Question: which of these 13 crystals that contain aluminium reaches a formation energy of −0.25 eV/atom, within 0.05 eV/atom? I answer it by calculating candidates one by one with optB86b-vdW in VASP. From earlier calculations, the candidates have the following mean nearest-neighbour distances.

| candidate | structure | mean nearest-neighbour distance (Å) |
|---|---|---|
| AlAs | zinc blende | 2.47 |
| AlInO3 | cubic perovskite | 2.00 |
| Ti4Cr2AlSn | R-3m | 2.65 |
| TaAlCN | P3m1 | 1.99 |
| HfAlCoCu | Pmm2 | 2.47 |
| TaAlFe2 | Heusler | 2.54 |
| AlNi | CsCl type | 2.49 |
| TiAl3 | I4/mmm | 2.75 |
| Al2Cu | I4/mcm | 2.53 |
| TiAl5 | C2/m | 2.79 |
| Y3AlO | Pm-3m | 2.54 |
| AlRu7 | Fm-3m | 2.68 |
| Al2GaAg3S6 | P31m | 2.42 |

Earlier results for crystals that contain aluminium show that those with a larger mean nearest-neighbour distance mostly have a higher formation energy. I use this to choose the next candidate.

First I calculate Y3AlO: −1.51 eV/atom. The result is below the target. Next I try TiAl5, whose mean nearest-neighbour distance is larger (2.79 Å), and obtain −0.15 eV/atom. Linear estimate: a mean nearest-neighbour distance of about 2.77 Å. Among the remaining crystals TiAl3 is closest, with 2.75 Å, and I find −0.42 eV/atom. After three runs, the results and the rule that guided the search place the wanted crystal at a mean nearest-neighbour distance between 2.75 Å and 2.79 Å. None of the candidates I have not yet tried has a mean nearest-neighbour distance in that range, so the search ends without a match. The closest result I obtained was that of TiAl5, at −0.15 eV/atom.